# Finding the pressure that gives TiTaWN3 (Pm) a chosen lattice parameter b

Which pressure gives TiTaWN3 (Pm) a lattice parameter b of 2.879 Å? A deviation of up to 0.001 Å is accepted. The lattice parameter b is calculated with r2SCAN in VASP. Runs are possible only at 0, 1.5, 3 and 4.5 GPa.

The first setting tried is 0 GPa. It yields 2.892 Å. The result is too high, and pressure usually shortens the lattice parameters. So 3 GPa is the next setting. It yields 2.883 Å.

By a linear estimate, the target lies at about 4.3 GPa. The closest available setting is 4.5 GPa, and it gives 2.879 Å. This meets the target, 2.879 Å, within the tolerance. The search took three runs.